A search was made for the strain along [100] under uniaxial stress that brought the volume per atom of WP2 (Cmc2_1) to 14.444 Å³, within 0.020 Å³, using calculations with PET-OMAD-S in UPET. Runs were possible only at the following settings: -2.4, -1.2, 0, +1.2 and +2.4 %.

At 0 %, the initial calculation yielded 14.520 Å³.

The current value was too high, and because stretching a crystal usually gives it more volume, the search turned to the side this implied. At -1.2 % the result was 14.434 Å³. As this was within the tolerance, the search stopped at that point.